At which biaxial strain in the (100) plane does the in-plane stress of CuAuSn2 (Imm2) reach 1.649 GPa, within 0.300 GPa? I answer this question with calculations using PET-MAD-S 1.6 in UPET. The available data are limited to the settings -3, -1.5, +1.5 and +3 %.

The first run, at -3 %, gives -4.084 GPa. The search has so far produced a value that is too low. As more stretching needs more tensile stress, the setting to try next is -1.5 %. Its result is -1.895 GPa. Drawing a straight line through the two most recent points, I expect the target at about +0.9 %. The nearest setting I can use is +1.5 %, giving 1.522 GPa. This lies within the tolerance of the target, so I end the search here, after three runs.